## Band gap of MoSeS (single layer) as a function of biaxial strain in its plane

The question is at which biaxial strain in its plane the band gap of MoSeS (single layer) comes to 1.00 eV to within 0.03 eV. It is answered by calculations with vdW-DF-cx in SIESTA 5.4.2. The protocol allows calculations at 0, +1, +2 and +3 % and at no intermediate or further settings.

Starting at +2 %, the calculation yields 1.22 eV.

With the result above the target and only one point available, a probe at +3 % follows and yields 1.02 eV.

This meets the target of 1.00 eV within the tolerance, and the search stops here.